# Selection of a crystal with a given ionisation energy from films that contain fluorine

This search determines which of 10 films that contain fluorine reaches an ionisation energy of 11.4 eV within 0.2 eV. The ionisation energy is obtained with HSE06 in VASP 6.6.1, for one candidate per run. Structures used in these calculations had been relaxed with PBEsol.

For each candidate, the band gap from earlier calculations is as follows.

| candidate | crystal structure | film | band gap (eV) |
|---|---|---|---|
| BaCdAsF(100) | P4/nmm | 6.6 Å | 1.226 |
| Sr3H2F4(111) | – | 10 Å, H at the surface | 5.393 |
| Sr3Cl2F4(111) | – | 10 Å, Cl at the surface | 6.918 |
| ZrNF(110) | half-Heusler | 3.6 Å | 4.777 |
| SrZnAsF(100) | – | 8 Å, As at the surface | 1.755 |
| CrF2(010) | P2_1/c | 9.3 Å | 1.581 |
| CdPbF4(001) | – | 8 Å, Cd at the surface | 5.210 |
| Mg3ClF5(110) | – | 10 Å, Cl at the surface | 4.212 |
| NaAsF6(001) | Fm-3m | 12.1 Å | 7.540 |
| NaAsHF5(001) | – | 8 Å, H at the surface | 7.517 |

For films that contain fluorine, earlier results indicate that band gap and ionisation energy mostly rise together: a larger band gap goes with a higher ionisation energy. This relation is used to select candidates.

1. Starting with Mg3ClF5(110), the calculation yields an ionisation energy of 7.4 eV.
2. To raise the result, NaAsF6(001) is chosen, whose band gap is larger (7.540 eV). Its value is 11.5 eV.

The result agrees with the target of 11.4 eV within the tolerance. This crystal is therefore the one sought, found after two runs.